### Tuning the band gap of CaCd2P2 (P-3m1) through the biaxial strain in the (0001) plane

I ask at which biaxial strain in the (0001) plane the band gap of CaCd2P2 (P-3m1) reaches 0.606 eV, within 0.010 eV, and answer this with PBEsol calculations in Quantum ESPRESSO. I could only run calculations at -1.2, 0, +1.2 and +2.4 %, so the answer is restricted to these settings.

I start at 0 % and obtain 0.852 eV.

This is too high, and a single run does not show which direction to take, so I run a second calculation at +2.4 %. It gives 0.613 eV. This is close enough to 0.606 eV to meet the tolerance, and I stopped there.